We seek the biaxial strain in the (0001) plane at which TiSiC2 (R3m) has a minimum direct gap of 2.23 eV, to within 0.01 eV, and determine it with HSEsol calculations in VASP 6.6.1. A word on the structures: they were relaxed with PBEsol before the calculations reported here. Only a discrete set of settings can be examined here, namely -0.75, 0, +0.75 and +1.5 %.

We begin at 0 % and obtain 2.20 eV. Since the value is too low and a single run gives no direction, a further run follows at -0.75 %. It gives 2.17 eV. By a linear estimate from the two latest runs the target lies at about +0.75 %, so the next run is made at +0.75 %, the nearest setting available. It gives 2.23 eV. With this result inside the tolerance, the search is complete. It took three runs.